The aim here is to find the share of Te replaced by S at which MgTe (wurtzite) has a lattice parameter a of 4.16 Å, within 0.03 Å, using r2SCAN calculations in the unnamed plane-wave code. The permitted settings are fixed at 0, 25, 50, 75 and 100 %, and no other values can be requested.

At 0 %, the initial run yields 4.58 Å. The first run used a setting at the end of the available range, and its result was too high. Only settings on one side therefore remain, and the next to try is 25 %, which gives 4.44 Å. Drawing a straight line through the two most recent points suggests about 75 %. The closest setting that can be used is 75 %, yielding 4.17 Å. The result is close enough to 4.16 Å, and the search stops here after three runs.